# Exercise: finding a wanted density among crystals that contain tellurium

The task is to find, among 11 crystals that contain tellurium, a crystal with a density of 7.5 g/cm³, within 0.2 g/cm³. The density is computed for one candidate after another, using r2SCAN in GPAW 26.7.0. We already have the mean atomic mass for each crystal. It is shown in the table.

| candidate | mean atomic mass (u) |
|---|---|
| Li2AlInTe4 (I-4) | 83.26 |
| ZnCd3Te4 (P-43m) | 114.13 |
| KPTeH2O3 (Cm) | 30.96 |
| GaInTe2 (I222) | 109.94 |
| Hg3TeS2 (P3m1) | 132.25 |
| Al2TeSe (P4/mmm) | 65.13 |
| InTe (rock salt) | 121.21 |
| Ag2HgSiTe4 (I-42m) | 119.35 |
| Ga2GeTe2Se2 (I-4m2) | 89.32 |
| Mg4TeS3 (Amm2) | 40.12 |
| HfTe2 (Pa-3) | 144.56 |

Earlier results give us a guide for crystals that contain tellurium. The mean atomic mass and the density mostly rise together in them. So a higher mean atomic mass points to a higher density.

1. First we take Al2TeSe. Its density is 5.2 g/cm³.
2. We are below the target. We therefore move to a higher mean atomic mass. The candidate ZnCd3Te4 has 114.13 u and gives 5.7 g/cm³.
3. The last result lies below the target. We pick Hg3TeS2, since its mean atomic mass of 132.25 u is higher. Its result is 7.5 g/cm³.

The value matches the target within the tolerance. This crystal is the one sought, found after three runs.